We want the minimum direct gap of SnO2 (rutile) to be 3.6 eV, within 0.1 eV. The question is which pressure gives this. Calculations with HSE06@PBE in GPAW 26.7.0 answer it. All structures were first relaxed. This was done with PBEsol. The allowed settings are 0, 5, 10 and 15 GPa. We cannot run a calculation at any other setting.

Start with 0 GPa. The calculation returns 2.7 eV. Since the first run sits at the end of the range and gives a value that is too low, only one direction is open. We try 10 GPa. This gives 3.3 eV. By a linear estimate, the target is reached at about 15.0 GPa. We take 15 GPa, the nearest setting. The run gives 3.5 eV. The result lies within the tolerance. We are done after three runs.